**Finding the strain along [001] under uniaxial stress that gives Sc2TeO2 (I4/mmm) a desired mean nearest-neighbour distance**

This section seeks the strain along [001] under uniaxial stress at which Sc2TeO2 (I4/mmm) attains a mean nearest-neighbour distance of 2.3490 Å, to within 0.0006 Å, using PBE as implemented in Quantum ESPRESSO. Calculations are available only at -2, -1, 0, +1 and +2 %, so the answer can be given only in terms of these settings.

A first calculation at 0 % gives a value of 2.3426 Å. The present value is too low. Given that stretching a crystal usually moves its atoms apart, the appropriate step is towards +2 %, and the run at that setting returned 2.3487 Å. This lies within the tolerance of the target, and the search therefore ends here.